Biaxial strain in the (001) plane and the density of Fe13Co3 (P4/mmm)

The task is to find the biaxial strain in the (001) plane at which the density of Fe13Co3 (P4/mmm) reaches 8.007 g/cm³, within 0.020 g/cm³. EAM calculations in LAMMPS provide the answer. The setup permits calculations at -3, -1.5, 0, +1.5 and +3 % and at no other settings.

A first calculation at 0 % returns 8.085 g/cm³. The current result is too high, and stretching a crystal usually lowers its density. The search therefore tries +1.5 % next and obtains 8.009 g/cm³. This lies within the tolerance around the target of 8.007 g/cm³, so the search stops after two runs.